At what biaxial strain in the (010) plane does the electronic permittivity of BaTiO3 (Amm2) come to 5.769, within 0.010? The runs below, done with PBE in VASP, answer this. Keep in mind that we can run it at -4.5, -3, -1.5 and 0 %, and at no other setting.

At -1.5 %, the first calculation gave 5.674. This is below the target, but a single run doesn't show which way to move. A second run at -4.5 % gave 5.857.

Going by a straight line through the last two points, the target should be reached near -3.1 %. The nearest available setting, -3 %, gave 5.774. This result is close enough to 5.769, so no further runs are needed. The search took three runs in total.